The question addressed here is which of 13 crystals of three elements has an effective hole mass of 2.10 mₑ, within 0.07 mₑ. The effective hole mass is calculated with PBEsol in VASP, one candidate at a time. Values of the band gap, known from earlier calculations, are tabulated below for all candidates.

```
candidate           band gap (eV)
Sr2PCl (R-3m)               1.325
Cd5Se4S (R3m)               0.498
Sn2SeS3 (C2)                1.505
PtAsN (P2_13)               0.777
Sr3Mn2O8 (R-3m)             0.908
MoSO6 (P42_12)              0.331
ZnCr2O4 (I4_1/amd)          1.222
Li18SbAs5 (P-62m)           0.493
SrPbSe2 (R-3m)              1.366
SnC2O6 (C2)                 2.679
RbICl2 (R-3m)               2.076
MgZn7O8 (P3m1)              0.861
GeSnS2 (Cmc2_1)             0.559
```

Within crystals of three elements, earlier results show a larger effective hole mass mostly accompanying a larger band gap, which guides the selection. The first candidate is Sr2PCl, whose effective hole mass comes out as 0.70 mₑ. As the value falls short of the target, the next candidate is chosen with a larger band gap. This is SnC2O6 (2.679 eV), which yields 2.07 mₑ. For SnC2O6, the value of 2.07 mₑ falls within the tolerance, which concludes the search after two runs.